Question: which of 15 crystals that contain zirconium has a formation energy of −0.65 eV/atom, within 0.10 eV/atom? The formation energy is calculated for one candidate at a time with PBEsol in VASP.

The mean atomic mass of every candidate is already known and is listed below.

\begin{tabular}{lr}
\hline
candidate & mean atomic mass (u) \\
\hline
ZrSn2PbO8 (Cmm2) & 55 \\
ZrHfNbN3 (P3m1) & 67 \\
Zr2SnPbO6 (R3m) & 60 \\
Zr3Hf2O10 (R-3m) & 53 \\
Zr4Nb2CN5 (Pm) & 53 \\
ZrMoP (P-62m) & 73 \\
BaZrGa2O6 (R32) & 46 \\
Zr2TiPb3O9 (Pm) & 66 \\
BaSrZr2O6 (I-42m) & 50 \\
Sc2ZrAs2Se2 (Pmmm) & 70 \\
Zr3Ti3C2N4 (Pmm2) & 41 \\
ZrTi2Nb2N5 (R3m) & 44 \\
ZrPb2O (Cmmm) & 130 \\
ZrAg (Cmcm) & 100 \\
Zr6CN5 (Cmmm) & 52 \\
\hline
\end{tabular}

As earlier results for crystals that contain zirconium show, a higher mean atomic mass usually means a higher formation energy. Candidates are chosen with this in mind.

Zr4Nb2CN5 was calculated first and gives −1.59 eV/atom.

Next, ZrMoP, picked for its higher mean atomic mass of 73 u because the last value was too low. It returns −1.09 eV/atom.

The next choice follows a straight line through the last two results, which reaches the target at a mean atomic mass near 91 u. Nearest remaining is ZrAg (100 u), with −0.04 eV/atom.

After three runs, the search ends without a candidate. The guiding rule and the data collected place the required mean atomic mass between 73 u and 100 u, and no remaining untried candidate lies there. Closest result: ZrMoP, with −1.09 eV/atom.